### Selecting the pressure for a given Drude plasma energy in MoSi2 (I4/mmm)

At which pressure does the Drude plasma energy of MoSi2 (I4/mmm) come to 2.41 eV, within a tolerance of 0.01 eV? Calculations with r2SCAN, carried out in the unnamed plane-wave code, are used to answer this. Runs were possible at 0, 3, 6, 9 and 12 GPa only, and the discussion below is confined to these settings.

A first run is made at 3 GPa, yielding 2.33 eV. This value is below the target, and a single run does not reveal in which direction the setting should change. A second calculation is therefore made at 9 GPa, giving 2.42 eV. The deviation from the target is within the tolerance. The search is accordingly complete after two runs.